I want to know at which biaxial strain in the (0001) plane the density of Ti (hcp) comes to 4.82 g/cm³, within 0.01 g/cm³. To find out, I run PBEsol calculations in the unnamed code. For this question, I am limited to -3.6, -2.4, -1.2 and 0 %.

At 0 % the calculation gives 4.75 g/cm³.

My result is too low at this point. Since stretching a crystal usually lowers its density, the next setting should be -1.2 %. It gives 4.82 g/cm³.

This result lies within the tolerance of the target value, so no further run is needed.